Biaxial strain in its plane and the mean nearest-neighbour distance of PtSnSe4 (single layer)

This search looked for the biaxial strain in its plane that brought the mean nearest-neighbour distance of PtSnSe4 (single layer) to 2.605 Å, within 0.001 Å, using optB88-vdW calculations in CP2K. Runs were possible only at 0, +0.75, +1.5 and +2.25 %.

The first run, at 0 %, gave 2.588 Å. At this point the result was too low. It is known that stretching a crystal usually moves its atoms apart, so the search moved to +0.75 %. This gave 2.593 Å. The straight line through the two latest points met the target at about +2.55 %. At +2.25 %, the nearest available setting, the result was 2.605 Å. That value was close enough to 2.605 Å, and the search stopped there, having taken three runs.